## Search for the biaxial strain in the (001) plane that gives KCdSb (P4/nmm) the wanted mean nearest-neighbour distance

Calculations with PBEsol (VASP) were used to establish which biaxial strain in the (001) plane brings the mean nearest-neighbour distance of KCdSb (P4/nmm) to 3.1619 Å, with a tolerance of 0.0020 Å. Runs are restricted to 0, +1, +2 and +3 %.

Starting at 0 %, the calculation yields 3.1473 Å. The value obtained so far is too low. Since stretching a crystal usually moves its atoms apart, the next run uses +1 %, which gives 3.1621 Å.

The result meets the target of 3.1619 Å within the tolerance, which ends the search. Exactly 3.1619 Å would correspond to about +0.99 %, as interpolation between the runs shows.